To find the biaxial strain in the (001) plane that brings the minimum optical phonon frequency of GeO2 (Pbcn) to 181.52 cm⁻¹ within 0.70 cm⁻¹, runs with PBEsol in the unnamed code are made at several settings. Runs could be performed at -1.5, -0.75, 0, +0.75 and +1.5 % and at no other settings.

At 0 %, the first run yields 189.16 cm⁻¹. A second run at +1.5 % is needed, because the value is too high and one run does not reveal which way to move. It gives 181.97 cm⁻¹. Since this is within the tolerance of the target value, the search was complete after two runs.